This section follows a search through 12 point defects in crystals that contain zirconium for a change in volume per atom of -1.7 %, with a tolerance of 0.2 %, where each candidate was calculated in turn with PBE+D3(BJ) in VASP.

The table below lists the distance to the site's neighbours of each candidate, as known from earlier calculations.

| candidate | crystal structure | defect | mean distance to neighbours (Å) |
|---|---|---|---|
| ZrTeSe | P-3m1 | As-doped, cell of 24 atoms | 2.6376 |
| ZrHfS4 | P-3m1 | As-doped, cell of 36 atoms | 2.6627 |
| ZrSnS4 | P2/m | Te-doped, cell of 24 atoms | 2.9428 |
| ZrHf3SeS7 | Cm | Nb-doped, cell of 24 atoms | 2.5003 |
| ZrSe2 | CdI2 type | 12.5% Sb | 2.9164 |
| ZrHfTiSe6 | P3m1 | Lu-doped, cell of 36 atoms | 2.7255 |
| ZrPCl | P3m1 | Se-doped, +0.8% biaxial strain in the (0001) plane, cell of 27 atoms | 2.7243 |
| ZrHfTeSeS2 | Pm | Sb-doped, cell of 24 atoms | 2.9157 |
| Zr2Hf2Se5S3 | P3m1 | 6.67% Cl | 2.6894 |
| ZrHfSe4 | P2_1/m | 6.25% P | 2.5378 |
| ZrHfSnS6 | P3m1 | La-doped, cell of 36 atoms | 2.7640 |
| ZrCl3 | P6_3/mcm | Sn-doped, cell of 24 atoms | 2.8620 |

Among point defects in crystals that contain zirconium, a larger distance to the site's neighbours has mostly gone along with a larger change in volume per atom in earlier results, which served as a guide in this search. Starting with Te-doped ZrSnS4, the calculation yields 2.5 %. To bring the value down, the search moves to a smaller distance to the site's neighbours and takes As-doped ZrTeSe (2.6376 Å), which gives -0.6 %. From a straight line through the last two results, the target should lie at a distance to the site's neighbours of about 2.5293 Å. Among the remaining crystals, ZrHfSe4 with 6.25% P, at 2.5378 Å, is closest and gives -1.8 %. The value is close enough to -1.7 % to identify this crystal as the one sought, after three runs.